## Biaxial strain in the (0001) plane as a means to set the static permittivity of Ba2CuO2F (R-3m)

The aim here is to find the biaxial strain in the (0001) plane that gives Ba2CuO2F (R-3m) a static permittivity of 11.72, within 0.06. All runs use r2SCAN, in the unnamed plane-wave code. Values can be obtained at -1, 0, +1 and +2 %, but not in between.

A first run is made at 0 %. The result is 11.30. The result is too low, but one run cannot show which way to move. A second run at +2 % gives 12.15. A straight line through the last two runs reaches the target at about +1.0 %. The nearest setting available is +1 %. It gives 11.69. This meets the target of 11.72 within the tolerance. The search is complete.